Using PET-OMat-S in UPET, we look for the biaxial strain in the (110) plane that brings the in-plane stress of Cd2SiSnP4 (I-4) to 1.3 GPa, within 0.3 GPa. Only the settings -2.4, -1.2, +1.2 and +2.4 % are available for runs.

The search begins with a run at −2.4 %, giving −3.0 GPa.

The current value is too low. It is known that more stretching needs more tensile stress, so +1.2 % is the sensible next step. The run at +1.2 % gives 1.4 GPa. The result lies within the tolerance, which ends the search after two runs.